Searching among crystals of four elements for a chosen Debye temperature

Goal: find which of 16 crystals of four elements has a Debye temperature of 203.33 K, within 20.00 K. We calculate the Debye temperature one candidate at a time with MACE-MPA-0 in MACE 0.3.16. Earlier calculations supply the mean nearest-neighbour distance of the candidates. They appear in the following table.

| candidate | mean nearest-neighbour distance (Å) |
|---|---|
| ScAl6GaN8 (C2/m) | 2.027 |
| NbVCN (Pmm2) | 2.155 |
| Sr2HfGeO6 (Fm-3m) | 2.112 |
| MnZn2CdO4 (Pm) | 2.033 |
| Y2ScCu3O6 (C2/m) | 1.942 |
| In2CuAsSe2 (I-4m2) | 2.557 |
| Al2GaSb2As (Imm2) | 2.554 |
| Cd8TeSe3S4 (P3m1) | 2.628 |
| Ca3CdC4O12 (P-1) | 1.509 |
| Fe3NiAsP (Pmn2_1) | 2.267 |
| FeCoNi4Pt6 (I4/mmm) | 2.653 |
| Mn2ZnNi4Ge (C2/m) | 2.518 |
| ScNbSi2O8 (I-4m2) | 1.720 |
| Cd2Sn4Se3S3 (P2/m) | 2.871 |
| AlGaIn2S6 (P-6m2) | 2.451 |
| VW3Si4Ge4 (Imm2) | 2.602 |

Within crystals of four elements, earlier results show that a larger mean nearest-neighbour distance mostly means a lower Debye temperature. The search relies on this rule for these crystals only.

1. The calculation for ScAl6GaN8, our first pick, gives 923.44 K.
2. The result lies above the target. Next is FeCoNi4Pt6, whose mean nearest-neighbour distance is larger (2.653 Å), and it yields 328.70 K.
3. A straight line through the last two results puts the target at a mean nearest-neighbour distance of about 2.785 Å. Of the candidates left, Cd2Sn4Se3S3 comes nearest (2.871 Å) and gives 204.66 K.

We stop at Cd2Sn4Se3S3, whose value of 204.66 K meets the target. The search takes three runs.